The target is a maximum atomic spin moment of 4.046 μB for MnHgSeS (Cm), with a tolerance of 0.004 μB. The biaxial strain in the (001) plane is varied, and each setting is calculated with PBEsol in GPAW. Only the values 0, +1.5, +3 and +4.5 % can be sampled in the calculations.

The starting point is 0 %. It gives 3.967 μB.

Run one used the outermost setting, and the value came out too low. The remaining settings are all on one side. The search moved to +1.5 %. This run gave 3.997 μB.

From a straight line through the last two points, the target lies at about +4.0 %. The run at +4.5 % gives 4.048 μB.

The result is within the tolerance, so the search stops. In total we made three runs.